**Choice of thickness of a film with (10-10) faces for a target mean nearest-neighbour distance in AlN (wurtzite)**

The task in this entry is to find the thickness of a film with (10-10) faces at which the mean nearest-neighbour distance of AlN (wurtzite) comes to 1.8354 Å, with a tolerance of 0.0030 Å. I use PET-MAD-S 1.6 in UPET 0.3.1. Only the settings 5.4, 8.1, 10.8 and 13.5 Å are open to calculation.

At 8.1 Å the result is 1.8169 Å. The value is below the target. A single run does not tell me the direction, so I try 10.8 Å next and get 1.8345 Å. This result lies close enough to 1.8354 Å, and the search ends after two runs.